Pressure needed for a chosen volume per atom in ZnHgS2 (P3m1)

This entry tracks a search for the pressure that brings the volume per atom of ZnHgS2 (P3m1) to 21.5 Å³, within 0.1 Å³, using PBEsol calculations in Quantum ESPRESSO 7.5. Calculations are available only at the following settings: 0, 1, 2 and 3 GPa.

At 0 GPa, the starting point, the result is 22.1 Å³.

The value so far is too high. Since pressure lowers the volume per atom, the next setting to try is 1 GPa, which gives 21.8 Å³.

A straight-line estimate through the last two runs lands at about 2.0 GPa. Since 2 GPa is the nearest available setting, that was run next, giving 21.5 Å³.

This is within the tolerance of the target, so the search stops here after three runs.